At which pressure does the lattice parameter a of Lu3YNi4Sb4 (P-43m) come to 6.099 Å, within 0.009 Å? Calculations with PBEsol in the unnamed plane-wave code answer the question. A run is possible at 0, 3, 6, 9 and 12 GPa, and at no setting in between or beyond.

We start at 0 GPa and obtain 6.201 Å. So far the result is too high. Because pressure usually shortens the lattice parameters, the next run uses 3 GPa and obtains 6.146 Å. The last two runs, joined by a straight line, point to about 5.6 GPa. The closest available setting, 6 GPa, gives 6.098 Å. The target, 6.099 Å, is reached within the tolerance, and the search stops.